## Crystals that contain phosphorus: which one has the wanted effective electron mass

This search covers 13 crystals that contain phosphorus. The goal is an effective electron mass of 0.21 mₑ, within 0.04 mₑ. Each candidate is calculated in turn with LAK in VASP. Earlier calculations give the band gap for every candidate. They are listed here.

| candidate | structure | band gap (eV) |
|---|---|---|
| AlB2PN2 | P3m1 | 0.78 |
| RbSn4P3O12 | F-43c | 4.03 |
| TaPO5 | P4/nmm | 4.53 |
| Sr3P2O8 | R-3m | 6.49 |
| Al3SbAsP | P3m1 | 1.12 |
| Li5PS4Cl2 | Amm2 | 3.45 |
| In4SbAsP2 | P-42m | 0.34 |
| AlBSbP | P3m1 | 1.18 |
| InB2PN2 | P3m1 | 0.76 |
| GaP | wurtzite | 2.11 |
| Ga2In3P5 | I-4m2 | 1.61 |
| BaZnPF | P4/nmm | 1.08 |
| In3BAs2P2 | Pmm2 | 0.47 |

Among crystals that contain phosphorus, a larger band gap usually goes with a larger effective electron mass. The search uses this to pick the next candidate.

The first crystal tried is In4SbAsP2, with an effective electron mass of 0.04 mₑ. The last result is too low. A larger band gap should help, so AlB2PN2 (0.78 eV) is calculated. It gives 0.42 mₑ. A linear estimate from the last two results points to a band gap near 0.54 eV. The closest remaining candidate is In3BAs2P2 (0.47 eV). Its result is 0.09 mₑ. This lies below the target. Next is InB2PN2, whose band gap is larger, at 0.76 eV. Its result is 0.23 mₑ. This crystal meets the target. No further candidates were checked.